Which of 13 crystals of space group P-62m has an effective hole mass of 2.752 mₑ, within 0.090 mₑ? We answer this by calculating the effective hole mass with PBE in GPAW 26.7.0, one candidate after the other. We start from the band gap of the candidates, taken from earlier calculations and collected in the table below.

| candidate | band gap (eV) |
|---|---|
| Lu3CuTe2S3 | 1.548 |
| Ba2NaLiSb2 | 0.736 |
| CaMgCdS3 | 1.597 |
| Ba2NaLiP2 | 0.813 |
| Ba2NaLiAs2 | 0.685 |
| NaO | 1.844 |
| CaLiAs | 1.268 |
| BaLiBi | 0.521 |
| K5NaSe3 | 1.182 |
| Cs5AgS3 | 0.922 |
| LiO | 1.955 |
| Mg4PI5 | 1.210 |
| Ba2NaLiBi2 | 0.432 |

Earlier results for crystals of space group P-62m show that those with a larger band gap mostly have a larger effective hole mass. This guides which candidate to try next.

For the first candidate, CaLiAs, the calculation gives 0.275 mₑ.

Since the value is too low, we pick NaO, whose band gap is larger at 1.844 eV. The calculation gives 2.718 mₑ.

Its result is within the tolerance, so the search stops here with this crystal as the answer.